# The minimum direct gap of crystals that contain gallium and the search for a target value

This search looked for a crystal among 16 crystals that contain gallium with a minimum direct gap of 0.4 eV, within 0.1 eV. The minimum direct gap was computed one candidate at a time, with vdW-DF-C09 in SIESTA. All crystals had first been relaxed with PBEsol, and these structures were then used for the calculations. The known mean atomic mass of the candidates is listed in the next table.

```
candidate,structure,mean atomic mass (u)
Al5GaAs6,Pmm2,55
Ca2TaGaN4,P4mm,48
GaInO3,R-3,47
GaInO3,Cm,47
Ba2TaGaN4,P4mm,73
Y2ScAlGaN5,Cm,39
Al2GaIn3N6,P3m1,46
Al7GaN8,P4/mmm,23
AlGa3AsP3,R3m,50
GaIn2AsP2,Imm2,73
Ba3GaN3,P6_3/m,75
Al2Ga4SbP5,Cm,51
La2ScGaO6,Fm-3m,49
GaAs,wurtzite,72
AlGa2SbAs2,Pmn2_1,73
Ga3AlN4,Pm,37
```

Among crystals that contain gallium, a higher mean atomic mass had mostly come with a smaller minimum direct gap in earlier results, so this trend was followed when picking candidates. The first candidate was Ca2TaGaN4, with a calculated minimum direct gap of 1.1 eV. This was too high, so a crystal with a higher mean atomic mass was chosen next: Al5GaAs6, whose mean atomic mass was 55 u. It gave 1.5 eV. Contrary to the rule of thumb, the result for Al5GaAs6 was further from the target. So the mean atomic mass was not all that counted, and I carried on with the search. Because the result was too high, the search turned to a higher mean atomic mass. Ba2TaGaN4, with a mean atomic mass of 73 u, gave 0.7 eV. The value was too high. The next candidate therefore had a higher mean atomic mass: Ba3GaN3, with 75 u, which gave 0.5 eV. The result was within the tolerance, so this crystal was the one looked for.